At which biaxial strain in the (001) plane does the c-axis product of resistivity and mean free path of TiCd (P4/nmm) come to 15.00 ×10⁻¹⁶ Ω m², within 0.30 ×10⁻¹⁶ Ω m²? We answer this with r2SCAN runs in the unnamed plane-wave code. We can run the calculations only at 0, +1, +2 and +3 %.

We start at 0 % and get 21.03 ×10⁻¹⁶ Ω m².

The value from the first run, at an end of the range, is too high. The search therefore continues on the remaining side with +1 %, and the result is 20.10 ×10⁻¹⁶ Ω m².

We continue in the same direction, to +2 %, since the last step falls short. Result: 18.59 ×10⁻¹⁶ Ω m².

The trend is right but the step too small. We push on to +3 % and obtain 15.04 ×10⁻¹⁶ Ω m².

The result falls within the tolerance, and the search ends.